Among 12 crystals that contain tantalum, we look for a density of states near the Fermi level of 0.14 states/eV per atom, with a tolerance of 0.02 states/eV per atom. The density of states near the Fermi level is calculated with r2SCAN in GPAW 26.7.0, one crystal after another. The mean atomic mass is already known for every candidate and is listed below.

\begin{tabular}{lrr}
\hline
candidate & structure & mean atomic mass (u) \\
\hline
TaW2Mo2 & C2/m & 148.11 \\
Ta2NbIr & Heusler & 161.76 \\
TaS & I4\_1md & 106.50 \\
TiTaW2Si4 & Pmm2 & 88.60 \\
Sr2TaFeO6 & P4/mmm & 50.80 \\
TaAs & P-62m & 127.94 \\
TaRu3 & Cu3Au type & 121.04 \\
TiTaAl6 & C2/m & 48.84 \\
Ba2TaRuO6 & P4/mmm & 65.27 \\
MgTaN2 & P4/mmm & 58.32 \\
Ta3NbMo4 & P4/mmm & 127.44 \\
Ta3NbO5 & Cm & 79.53 \\
\hline
\end{tabular}

Among crystals that contain tantalum, a higher mean atomic mass has in earlier results mostly gone with a higher density of states near the Fermi level, and we use this to pick the next candidate.

1. For Ba2TaRuO6, the first candidate, the density of states near the Fermi level is 0.20 states/eV per atom.
2. We need a lower value, so we choose MgTaN2 with its lower mean atomic mass of 58.32 u. It gives 0.17 states/eV per atom.
3. A straight line through the last two points reaches the target at a mean atomic mass near 51.37 u. The best match left is Sr2TaFeO6, with a mean atomic mass of 50.80 u, which gives 0.14 states/eV per atom.

So this is the crystal that matches the target of 0.14 states/eV per atom, and the search ends.